Among 17 crystals that contain gallium, one with a minimum direct gap of 1.60 eV is sought. The tolerance is 0.10 eV. Candidates are calculated one after another with PBE+D3(BJ) in GPAW 26.7.0. The structures used here come from an earlier relaxation with PBE. The mean atomic mass is known for all candidates. The table lists it.

```
candidate     structure  mean atomic mass (u)
AlGa5In2N8         P3m1                  44.8
Ga3NO3             R-3m                  38.7
GaCuAsCl     I2_12_12_1                  60.9
AlGa5N6              R3                  38.3
Al2Ga5InAs8          Cm                  69.8
GaAlP2           Pmn2_1                  39.7
Ga8SbP7              Cm                  56.0
GaInP2              R3m                  61.6
AlGa3SbAs3           Cm                  72.8
GaIn2P3           I-4m2                  65.4
Al2Ga5InN8           Cm                  39.3
GaP            wurtzite                  50.3
MgGa2O4          spinel                  32.5
Al2GaP3              Cc                  36.1
LuGa3O6              Cm                  48.0
GaSb2AsP2            Cm                  75.0
Al2GaN3            Immm                  27.6
```

The choice of candidates is guided by earlier results. For crystals that contain gallium, those with a higher mean atomic mass mostly have a smaller minimum direct gap.

1. The first candidate is GaSb2AsP2. Its minimum direct gap comes out as 0.59 eV.
2. This result is too low. A crystal with a lower mean atomic mass is therefore next. This is GaCuAsCl, with a mean atomic mass of 60.9 u. It gives 0.34 eV.
3. Contrary to the rule of thumb, GaCuAsCl moved the result away from the target. Other factors besides the mean atomic mass play a part. The search goes on from here. Since the value is too low, we choose GaAlP2, whose mean atomic mass is lower at 39.7 u. Its result is 1.55 eV.

This value is close enough to the target. No further crystal is checked.